We wish to identify which of 9 crystals that contain molybdenum comes within 5 GPa of a shear modulus of 158 GPa. Each candidate is calculated separately in the unnamed plane-wave code with PBEsol.

The following table gives the formation energy for every candidate. These values were obtained in earlier calculations.

```
candidate         formation energy (eV/atom)
MoB2 (P6_3/mmc)                      -0.4864
WMoSi4 (Cmmm)                        -0.5286
TiTaMo2 (P4mm)                       -0.0909
WMo5N6 (C2/m)                        -0.5655
TiMoN (I-4m2)                        -0.9456
WMoSiGe3 (Amm2)                      -0.2188
TaWMo2 (Heusler)                     -0.1382
MoSiC2 (R3m)                          0.2816
Ta2WMoC4 (Pmm2)                      -0.2402
```

To choose among the candidates, we can draw on earlier results for crystals that contain molybdenum. In these, crystals with a higher formation energy mostly have a lower shear modulus.

We begin with WMoSi4. Its shear modulus comes out as 196 GPa.

Since the value is too high, the next candidate should have a higher formation energy. We take Ta2WMoC4 (-0.2402 eV/atom) and find 198 GPa.

Against our expectation, Ta2WMoC4 takes us further from the target. Evidently the formation energy does not determine the result on its own. We are above the target, so we look for a higher formation energy. The choice falls on TaWMo2, with -0.1382 eV/atom, which gives 124 GPa.

From a straight line through the last two results we estimate a formation energy of about -0.1851 eV/atom. The best match among the remaining crystals is WMoSiGe3 (-0.2188 eV/atom), for which we find 160 GPa.

This crystal therefore meets the target of 158 GPa, and the search is complete. It took four runs.